Let us ask at what biaxial strain in the (001) plane the volume per atom of Ba2YCu3O8 (P4/mmm) equals 13.10 Å³, allowing a tolerance of 0.02 Å³. The answer comes from calculations with PET-OMat-S, made in UPET 0.3.1. Only a discrete set of settings can be examined here, namely -1, 0, +1 and +2 %.

Starting at 0 %, we find 12.79 Å³.

The value so far is too low. Since stretching a crystal usually gives it more volume, the next setting lies on the side that corrects this, and it is +1 %. It gives 12.94 Å³.

By a linear estimate from the two latest runs the target lies at about +2.1 %, so the next run is made at +2 %, the nearest setting available. It gives 13.10 Å³.

That is within the tolerance, and the search stops here.